The biaxial strain in the (100) plane at which the in-plane stress of Sr2TiO4 (I4/mmm) equals −4.519 GPa, to within 0.400 GPa, is found by calculations in the unnamed code with r2SCAN. Runs can be carried out at -1.5, -0.75, +0.75 and +1.5 % and at no other setting.

Starting at +1.5 % gives 4.118 GPa.

The current result is too high. It is known that more stretching needs more tensile stress. The search therefore moves to −0.75 %, which yields −2.303 GPa.

A straight line through the last two runs reaches the target at about −1.53 %. The nearest available setting is −1.5 %, which gives −4.792 GPa.

The result lies within the tolerance, and the search stops here, after three runs.